Dependence of the mean nearest-neighbour distance of InAgSe2 (I-42d) on share of In replaced by Al

At which share of In replaced by Al does the mean nearest-neighbour distance of InAgSe2 (I-42d) come to 2.4783 Å, within 0.0070 Å? We answer this with PBEsol calculations in VASP 6.6.1. Calculations are available only at 0, 25, 50, 75 and 100 %.

A first run at 25 % returns 2.5415 Å. This is above the target, and a single run does not show which way to move, so a second run is made at 50 %. It gives 2.4828 Å. With this, the search for 2.4783 Å is complete after two runs.